Candidates: 9 crystals that contain silicon. Wanted: a maximum zone-centre phonon frequency without LO shift of 428 cm⁻¹, tolerance 20 cm⁻¹. The maximum zone-centre phonon frequency without LO shift is computed candidate by candidate with r2SCAN in the unnamed plane-wave code. Table of volumes per atom, one per candidate, from earlier calculations:

| candidate | volume per atom (Å³) |
|---|---|
| LaIr3Si2 (P6/mmm) | 16.797 |
| HfSiO4 (I4_1/amd) | 10.779 |
| VSiC2 (P3m1) | 10.898 |
| ThSi (P6_3/mmc) | 33.866 |
| Y2SiGeO7 (Cm) | 13.559 |
| Si2PbN4 (I-42d) | 11.731 |
| Ti3SiN2 (Amm2) | 13.640 |
| ScGaSi2O7 (C2) | 10.826 |
| Si7PbC8 (Pm) | 11.181 |

Earlier results for crystals that contain silicon show a trend. Those with a larger volume per atom mostly have a lower maximum zone-centre phonon frequency without LO shift. This guides the choice of the next candidate.

The first candidate is Si2PbN4. Its maximum zone-centre phonon frequency without LO shift comes out as 927 cm⁻¹. The result is above the target. LaIr3Si2 has a larger volume per atom (16.797 Å³) and is tried next. It gives 426 cm⁻¹. The target was 428 cm⁻¹. This crystal meets it. No further candidates are needed.